Finding the share of Si replaced by Ge at which VW2Si6 (C2/m) reaches the wanted lattice parameter a

Goal: the share of Si replaced by Ge at which the lattice parameter a of VW2Si6 (C2/m) reaches 12.10 Å, within 0.04 Å. Calculations with PBE in CP2K 2026.2 answer this. The available settings are limited to 0, 33.3, 50, 83.3 and 100 %.

Run 1 at 33.3 % gives 12.19 Å.

The value is too high, but a single run cannot tell which way to move. At 0 % we get 11.98 Å.

Neither 0 % nor 33.3 %, adjacent among the available settings, comes within tolerance of the target, although 12.10 Å lies between their results. The nearer one is 33.3 % (12.19 Å). Interpolating linearly, the target would be reached at about 19 %.